The aim is a crystal with a density of 3.288 g/cm³, within 0.050 g/cm³, chosen from 13 crystals of space group Cm that contain oxygen. Candidates are calculated one by one with rigid-ion Morse in LAMMPS 22 Jul 2025. I already know the mean atomic mass of all candidates. Here it is:

```
candidate,mean atomic mass (u)
Si2GeO6,25
Ba2Sr2CaO5,57
Zr3GeO8,40
Mg2Zn5O7,35
ZrTi2GeO8,32
Ba3Al2SnO8,51
CaZrO3,36
MgZnAl4O8,23
MgSiO3,20
MgCo3O4,33
Zr2TiGeO8,36
Zr2SiGeO8,34
Mg2GeSnO6,34
```

Earlier results for crystals of space group Cm that contain oxygen show that those with a higher mean atomic mass mostly have a higher density. I use this to guide my choice.

Starting with MgZnAl4O8, I get 4.030 g/cm³. The result is too high. The next candidate should have a lower mean atomic mass, so I take MgSiO3, with 20 u, and obtain 3.301 g/cm³. The result lies within the tolerance of the target, which makes this the crystal I wanted.